**Tuning the mean nearest-neighbour distance of Ta4RuS8 (P-3m1) through the biaxial strain in the (0001) plane**

I wanted to find the biaxial strain in the (0001) plane at which Ta4RuS8 (P-3m1) has a mean nearest-neighbour distance of 2.438 Å (tolerance 0.002 Å), so I ran VASP 6.6.1 with PBE+D3(BJ) at several settings. Of all the settings, only -1.5, 0, +1.5 and +3 % are open to me for runs.

The first calculation was at 0 %. It came out at 2.448 Å.

The last result was too high, and since stretching a crystal usually moves its atoms apart, -1.5 % was the sensible next setting. That run gave 2.438 Å.

This is close enough to 2.438 Å, and the search ended with that run.